For BN (P-6m2), we searched for the biaxial strain in the (0001) plane at which the mean nearest-neighbour distance equals 1.4492 Å to within 0.0020 Å, using LDA as implemented in VASP. Runs could be performed only at -1.6, -0.8, 0, +0.8 and +1.6 %.

The first run, at 0 %, gives 1.4385 Å. Our value is too low. We know that stretching a crystal usually moves its atoms apart, so the next setting to try is +1.6 %, and it yields 1.4615 Å.

Fitting a straight line to the last two points gives an estimate of about +0.74 %. The next run is at the nearest available setting, +0.8 %, and gives 1.4500 Å. This value is close enough to the target of 1.4492 Å, and no further runs are needed.